# Search among films that contain cadmium for a target ionisation energy

Among 11 films that contain cadmium, one with an ionisation energy of 5.16 eV, within 0.03 eV, was sought. Each candidate was calculated in turn with PBE+D3(BJ) in Quantum ESPRESSO. Relaxed structures were taken from prior PBEsol calculations. Before the search, the band gap of each candidate was already known from earlier calculations:

| candidate | crystal structure | film | band gap (eV) |
|---|---|---|---|
| Cd2HgSeS2(11-20) | P3m1 | 8.4 Å | 1.22 |
| CdTe(110) | zinc blende | 11.4 Å | 1.36 |
| CdS(11-20) | wurtzite | 10.3 Å | 1.78 |
| Cd2HgSe2S(100) | Imm2 | 6.4 Å | 1.17 |
| Be2CdHgS4(11-20) | P3m1 | 9.3 Å | 1.62 |
| MgCd2Se3(100) | I-4m2 | 10.7 Å | 1.65 |
| CdSe(110) | zinc blende | 12.9 Å | 1.18 |
| Cd2SeS(11-20) | P3m1 | 8.4 Å | 1.75 |
| CdPbSe2(100) | Pmn2_1 | 8.1 Å | 1.25 |
| ZnCdHgTe3(11-20) | P3m1 | 9.0 Å | 1.20 |
| CdHg4Te4Se(11-20) | R3m | 9.1 Å | 0.73 |

Earlier results for films that contain cadmium showed that those with a larger band gap mostly had a higher ionisation energy. This guided the choice of candidates.

1. The search began with ZnCdHgTe3(11-20), whose ionisation energy came out as 5.07 eV.
2. To raise the value, a larger band gap was needed. CdPbSe2(100), with a band gap of 1.25 eV, came next and gave 5.18 eV.

This crystal satisfied the target within the tolerance, and no further candidates were checked.